This search looks for the biaxial strain in the (001) plane that brings the volume per atom of ScTaB4 (Pmmm) to 8.974 Å³ within 0.010 Å³. All runs use PET-OMAD-S in UPET 0.3.1. Runs are possible at -1.5, -1, -0.5 and 0 % only, so the answer has to be one of these settings.

The first run, at 0 %, gives 9.212 Å³. So far the result is too high, and because stretching a crystal usually gives it more volume, the search moves to −0.5 %. There the calculation gives 9.133 Å³. A straight line through the last two runs reaches the target at about −1.51 %. The nearest available setting is −1.5 %, which gives 8.980 Å³. That result lies close enough to 8.974 Å³, so no further run is needed.